**Substitution energy of point defects in crystals that contain aluminium: search for a target value**

Calculations with SevenNet-0 in SevenNet determine the substitution energy of 9 point defects in crystals that contain aluminium, one at a time, until one comes to 1.19 eV, within 0.08 eV. Earlier calculations give the change in volume per atom for every candidate, as listed below.

```
candidate   crystal structure                      defect  change in volume (%)
AlP               zinc blende  Sn-doped, cell of 54 atoms                 0.855
Al2GaInO6                  R3  Zn-doped, cell of 40 atoms                 1.124
Al4CuRu                  R-3m  Cd-doped, cell of 24 atoms                 1.384
AlIn2SbAs2               P3m1  Si-doped, cell of 24 atoms                 0.007
Al2AsP                  P-3m1  Sn-doped, cell of 48 atoms                 1.164
GaAlP2                  P-4m2  Hg-doped, cell of 32 atoms                 1.387
Al3GaO6                    Cm   N-doped, cell of 40 atoms                 1.112
Y2Al3SiSn                  Cm  In-doped, cell of 28 atoms                −0.176
SrAl2GaAs                P3m1  Ge-doped, cell of 30 atoms                −0.412
```

Among point defects in crystals that contain aluminium, a larger change in volume per atom has mostly gone with a higher substitution energy in earlier results. The search uses this to pick the next candidate.

In-doped Y2Al3SiSn comes first and gives a substitution energy of 0.28 eV.

The result falls short of the target. Si-doped AlIn2SbAs2, whose change in volume per atom is larger at 0.007 %, follows and gives 1.14 eV.

The crystal matches the target of 1.19 eV. The search ends after two runs.